### Finding a crystal with a wanted interlayer binding energy among sheets that contain sulfur

We are looking for a crystal among 12 sheets that contain sulfur whose interlayer binding energy is 0.622 J/m², to within 0.020 J/m². Each candidate is calculated with PET-OMat-S+D3(BJ) in UPET 0.3.1, one after the other.

Earlier calculations already give the layer spacing for every candidate. These values are collected here.

| candidate | form | layer spacing (Å) |
|---|---|---|
| SiS2 | turned 180°, S over a deeper S | 5.79 |
| MoS2 | turned 180°, S over S | 6.58 |
| Ga2SeS | parallel, S over Se | 8.42 |
| Bi2S3 | parallel, S over S | 10.13 |
| GeSeS | parallel, S over Se | 6.54 |
| WSeS | parallel, Se over W | 6.30 |
| WTeS | parallel, S over W | 6.43 |
| WS2 | parallel, S over W | 6.15 |
| Bi2Se2S | parallel, Se over S | 9.46 |
| GaInS2 | turned 180°, S over Ga | 7.91 |
| PtSeS | parallel, Se over Se | 4.87 |
| HfSeS | parallel, Se over Hf | 6.10 |

A useful guide comes from earlier results for sheets that contain sulfur: where the layer spacing is larger, the interlayer binding energy is mostly lower.

1. The first candidate is WS2, and its interlayer binding energy comes out as 0.495 J/m².
2. The result is below the target, which points to a crystal with a smaller layer spacing. Next is PtSeS (4.87 Å), giving 0.613 J/m².

The result lies close enough to 0.622 J/m², which makes this crystal the one we wanted. The search ended after two runs.